**Which of the films with (100) faces that contain sulfur has the wanted minimum direct gap**

The search covers 11 films with (100) faces that contain sulfur. Goal: a minimum direct gap of 1.810 eV, within 0.080 eV. Each candidate is run separately with PBE in GPAW. Candidates and their mean nearest-neighbour distance, from earlier calculations:

| candidate | crystal structure | film | mean nearest-neighbour distance (Å) |
|---|---|---|---|
| CuAgAs2S2(100) | Pmn2_1 | 5.8 Å | 2.2710 |
| ZnCd2S3(100) | I-4m2 | 8.1 Å | 2.4127 |
| NaBiS2(100) | Fdd2 | 8.1 Å | 2.6210 |
| Zn3SO2(100) | Imm2 | 3.5 Å | 1.9538 |
| Ga2SeS2(100) | Imm2 | 5.6 Å | 2.2684 |
| CdSO4(100) | Pmn2_1 | 9.9 Å | 1.6228 |
| Pb6SeS5(100) | C2/m | 12.8 Å | 2.7772 |
| Pb5Se4S(100) | Immm | 8.7 Å | 2.8505 |
| BaZrS3(100) | Pnma | 10.8 Å | 2.6100 |
| Si3S2O4(100) | – | 8 Å, S at the surface | 1.7396 |
| PdSeS(100) | Pca2_1 | 5.8 Å | 2.2849 |

For films with (100) faces that contain sulfur, a larger mean nearest-neighbour distance has mostly come with a smaller minimum direct gap in earlier results, and the choice uses this.

The first candidate is Pb5Se4S(100). Its minimum direct gap comes out as 1.123 eV. To bring the value up, the next candidate has a smaller mean nearest-neighbour distance: BaZrS3(100) (2.6100 Å). It returns 1.003 eV. Against the tendency, BaZrS3(100) landed further from the target. Clearly mean nearest-neighbour distance alone does not decide. To bring the value up, the next candidate has a smaller mean nearest-neighbour distance: CuAgAs2S2(100) (2.2710 Å). It returns 1.083 eV. Below target, so Zn3SO2(100) is chosen for its smaller mean nearest-neighbour distance of 1.9538 Å. It yields 2.541 eV. Above target, so Ga2SeS2(100) is chosen for its larger mean nearest-neighbour distance of 2.2684 Å. It yields 1.755 eV. This is the crystal that was looked for.